This section looks for the biaxial strain in the (110) plane at which the volume per atom of PtRh (P4/mmm) is 15.16 Å³, within 0.02 Å³. All runs use optB88-vdW in SIESTA. The accessible settings are limited to -1.6, -0.8, 0, +0.8 and +1.6 %, and no intermediate values can be run.

A first run at 0 % yields 14.98 Å³. So far the result is too low, and stretching a crystal usually gives it more volume. This points to +0.8 % as the next setting, which yields 15.07 Å³. Using a straight line through the last two runs, the estimate is about +1.60 %. The nearest setting, +1.6 %, yields 15.17 Å³. This meets the target of 15.16 Å³ within the tolerance, and no further runs are needed after three runs.